**Selecting among crystals of four elements by formation energy**

Out of 10 crystals of four elements, one with a formation energy of -2.421 eV/atom is wanted, within 0.080 eV/atom. The formation energy of each candidate is calculated separately, with PBE in VASP. The table below lists the mean nearest-neighbour distance of every candidate, taken from earlier calculations.

| candidate | structure | mean nearest-neighbour distance (Å) |
|---|---|---|
| Zr3Ta2Nb2N7 | R3m | 2.23 |
| Sr2MgReO6 | Fm-3m | 2.12 |
| LuAuPF | R3m | 2.40 |
| PbSbPO6 | P312 | 1.87 |
| Al3CuPtIr | P4mm | 2.62 |
| HfNb2MoN4 | Cm | 2.19 |
| Sc2TaNbO8 | Cm | 1.96 |
| GaInAsN | Pmm2 | 2.21 |
| KNa2Au3Sb2 | R3m | 2.96 |
| Ti2V2Si3Ge | Pm | 2.48 |

The selection is guided by a trend seen in earlier results for crystals of four elements: a larger mean nearest-neighbour distance mostly comes with a higher formation energy.

1. A first calculation for Ti2V2Si3Ge gives a formation energy of -0.507 eV/atom.
2. Since the value is too high, the next choice is Sc2TaNbO8, with a smaller mean nearest-neighbour distance of 1.96 Å. The result is -3.038 eV/atom.
3. A linear estimate puts the target at a mean nearest-neighbour distance of about 2.09 Å. Of the remaining crystals, Sr2MgReO6 comes closest with 2.12 Å, and its calculation gives -2.457 eV/atom.

This is the crystal the search was looking for.